This brief searches 11 crystals of space group R3m for one whose minimum direct gap is 2.553 eV, to within 0.100 eV. Each candidate is calculated in turn with PBE0, using VASP. These calculations start from structures that had already been relaxed with r2SCAN.

The table below lists the mean atomic mass of each candidate, which is already known.

| candidate | mean atomic mass (u) |
|---|---|
| NaPCO | 20.49 |
| AlGaIn3As5 | 81.58 |
| MgZnO2 | 30.42 |
| InAlN2 | 42.45 |
| AlGaIn3Sb5 | 105.00 |
| AlGa3InSb5 | 95.98 |
| LiAlSe2 | 47.97 |
| GaInP2 | 61.62 |
| AlGaIn3P5 | 59.60 |
| AlGaIn3N5 | 51.12 |
| Mg3Pb5SeS7 | 88.27 |

The choice here is guided by earlier results for crystals of space group R3m: a higher mean atomic mass mostly comes with a smaller minimum direct gap. First in line is AlGaIn3As5, with a calculated value of 1.220 eV. To bring the value up, the search moves to a lower mean atomic mass. With 51.12 u, AlGaIn3N5 is chosen, and it gives 1.909 eV. A linear estimate from the last two results places the target near a mean atomic mass of 22.65 u. The closest remaining candidate is NaPCO (20.49 u), which yields 4.834 eV. Next comes InAlN2, whose mean atomic mass of 42.45 u is closest to the linear estimate of 44.38 u. Its result is 2.612 eV. This crystal is the one that was looked for, and the search ends here.